This example asks at which biaxial strain in the (001) plane the mean nearest-neighbour distance of HfO2 (P2_1/c) equals 2.042 Å, to within 0.002 Å. We answer it by calculations in UPET with PET-OMAD-S. Calculations are available only at the following settings: -2.25, -1.5, -0.75 and 0 %.

The first run, at -2.25 %, gives 2.032 Å.

The value so far is too low. Since stretching a crystal usually moves its atoms apart, the next setting should lie on the side this indicates, so we try -0.75 %. It gives 2.052 Å.

Taking the last two runs and joining them with a straight line, we expect the target at roughly -1.50 %. The closest available setting, -1.5 %, gives 2.042 Å.

With this, the target of 2.042 Å is met within the tolerance, and the search is complete.

For reference, the runs described above are collected in the following table, in the order they were carried out.

| strain (%) | mean nearest-neighbour distance (Å) |
|---|---|
| -2.25 | 2.032 |
| -0.75 | 2.052 |
| -1.5 | 2.042 |